Among 13 crystals of four elements, we looked for one with an effective hole mass of 0.276 mₑ, allowing 0.060 mₑ, and evaluated the candidates one by one with r2SCAN+rVV10 in VASP. We took structures that had already been relaxed with r2SCAN. The band gap of every candidate is available from earlier calculations and is collected here.

| candidate | structure | band gap (eV) |
|---|---|---|
| MgZnCd2O4 | Cmc2_1 | 0.959 |
| ZrHfGeO6 | P3m1 | 2.658 |
| ZrHfTiO6 | P3m1 | 2.250 |
| ZrSiGe2O6 | Amm2 | 2.920 |
| Ga2In2Te3Se | Fmm2 | 0.451 |
| Sr2ScTaO6 | P4/mmm | 1.715 |
| TaCu3SeS3 | R3m | 1.978 |
| La2LuAl3O9 | P-3m1 | 3.832 |
| ZnCd2HgS4 | P3m1 | 1.011 |
| Ba3TiSn2O9 | P4/mmm | 2.076 |
| BaHfAl2O6 | P4/mmm | 2.485 |
| Cs2SiCl3F3 | Fmm2 | 5.206 |
| GaInCdTe4 | P222 | 0.974 |

Among crystals of four elements, a larger band gap has mostly gone with a larger effective hole mass in earlier results, and this guides which candidate to try.

For La2LuAl3O9, the first candidate, the effective hole mass is 0.849 mₑ.

The result exceeds the target, so the next choice was BaHfAl2O6, with its smaller band gap of 2.485 eV. It gives 1.990 mₑ.

The outcome for BaHfAl2O6 runs against the rule of thumb, showing that the band gap does not account for everything. The search continued. Since the result is too high, we chose Ga2In2Te3Se, whose band gap is smaller at 0.451 eV, and obtained 0.335 mₑ.

This lies within the tolerance around the target of 0.276 mₑ, so this crystal is the one sought, found after three runs.